Selecting from crystals that contain gallium by their band gaps

This section searches 11 crystals that contain gallium for a crystal with a band gap of 2.625 eV, to within 0.200 eV. Each candidate in turn is calculated in VASP with HSE06. Before these calculations, all structures were relaxed with r2SCAN. Already available for all candidates is the mean atomic mass, listed in the following table.

| candidate | structure | mean atomic mass (u) |
|---|---|---|
| AlGaIn3Sb5 | Pm | 105 |
| LiGaTe2 | I4/mcm | 83 |
| GaInBi2 | P3m1 | 151 |
| Ga4GeO8 | C2/m | 37 |
| ScGa11Ge6O30 | P1 | 36 |
| ScAl2GaSe6 | R3 | 64 |
| GaAs | rock salt | 72 |
| LiGaO2 | I4_1/amd | 27 |
| Y2AlGaN4 | P3m1 | 41 |
| Ga6SbAs2P3 | Cm | 65 |
| Sr3Ga2O6 | I4/mmm | 45 |

In the search that follows, one guide is the trend seen earlier for crystals that contain gallium: where the mean atomic mass is higher, the band gap is mostly smaller.

1. A first calculation, for ScAl2GaSe6, yields a band gap of 1.578 eV.
2. Below the target as it is, this result calls for a crystal with a lower mean atomic mass. The choice falls on Y2AlGaN4, with 41 u, which gives 2.570 eV.

The crystal sought is therefore this one, found within the tolerance of the target after two runs.